# Finding the pressure that gives ZnHgSe2 (P3m1) a chosen lattice parameter c

This section describes a search for the pressure that brings the lattice parameter c of ZnHgSe2 (P3m1) to 34.71 Å, within a tolerance of 0.01 Å. All runs used PBE in VASP. Runs could be performed only at 0, 0.5, 1 and 1.5 GPa.

The search begins at 0 GPa, with a result of 34.97 Å.

Our value is too high. We know that pressure usually shortens the lattice parameters, so the next setting to try is 0.5 GPa, and it yields 34.88 Å.

A straight line through the last two runs reaches the target at about 1.44 GPa. The nearest available setting is 1.5 GPa, which gives 34.71 Å.

This value is close enough to the target of 34.71 Å, and no further runs are needed.